At which biaxial strain in the (001) plane does the maximum zone-centre phonon frequency without LO shift of Si3C5 (P-43m) come to 934.6 cm⁻¹, within 2.0 cm⁻¹? Calculations with PBE+D3 in CP2K answer this. The set of permitted settings is -2.25, -1.5, -0.75 and 0 %. Runs outside this set are not possible.

The search starts at -1.5 %, which gives 922.6 cm⁻¹. Since the result falls short of the target and a single point gives no direction, a probe at 0 % follows. It returns 897.9 cm⁻¹. A straight line through the last two runs reaches the target at about -2.23 %. The nearest available setting is -2.25 %, which gives 934.8 cm⁻¹. This satisfies the tolerance, so no further runs are needed. Total: three runs.